# A worked search through crystals that contain cobalt for a given shear modulus

The task is to find which of 10 crystals that contain cobalt has a shear modulus of 91.99 GPa, within 1.00 GPa. For this, the shear modulus of one candidate after another is calculated with r2SCAN, using VASP.

Before the search is started, the known values of formation energy for the candidates are listed, taken from earlier calculations.

```
candidate,formation energy (eV/atom)
Co3PdSi4 (R3),-0.390
FeCoRuGe (F-43m),-0.214
MnCoRhGe (F-43m),-0.444
Ta2Co (I4/mcm),-0.184
Co3IrSi4 (R3),-0.506
ZrCo2 (cubic Laves),-0.159
Nb4Co4Si3Ge (P-43m),-0.613
ZrCo2Si2 (I4/mmm),-0.769
GaFeCo2 (Heusler),-0.279
CoSiGe (P4/nmm),-0.201
```

Earlier results for crystals that contain cobalt show that those with a higher formation energy mostly have a lower shear modulus. This is used to guide the choice of the next candidate.

The calculation is first made for Nb4Co4Si3Ge, giving 115.96 GPa.

A higher formation energy should bring the value down, so Co3PdSi4 is chosen, with −0.390 eV/atom. Its result is 94.07 GPa.

The result lies above the target. For this reason GaFeCo2 is taken next, as its formation energy is higher (−0.279 eV/atom). A value of 103.99 GPa is obtained.

For GaFeCo2, the result moved away from the target rather than towards it. It can be seen that formation energy is not the only thing that matters. The search is therefore carried on. A higher formation energy should bring the value down, so ZrCo2 is chosen, with −0.159 eV/atom. Its result is 92.30 GPa.

This result lies within the tolerance, and the search among the crystals is stopped here after four runs.